For Sr2TiO4 (I4/mmm) I wanted the share of O replaced by Se at which the distance to the site's neighbours reaches 2.9788 Å, within 0.0500 Å. I searched for it with r2SCAN calculations in the unnamed plane-wave code. The settings are limited to 0, 2.78, 5 and 12.5 %, so any run has to use one of them.

I began with a run at 0 % and got 1.9870 Å.

My first run used a setting at one end of the available range, and its value was already too low. That left only the settings on one side, so I ran 2.78 % next, which gave 2.5351 Å.

The last two runs put the target at about 5.0 % on a straight line. At 5 %, the nearest available setting, I got 2.5809 Å.

The last step went the right way but not far enough, so I went on to 12.5 %. It gave 3.0026 Å.

Since this lies within the tolerance, no further runs were needed. The search took four runs in total.

I collect all the runs from this section in the following table, in the order in which they were made.

| share replaced (%) | mean distance to neighbours (Å) |
|---|---|
| 0 | 1.9870 |
| 2.78 | 2.5351 |
| 5 | 2.5809 |
| 12.5 | 3.0026 |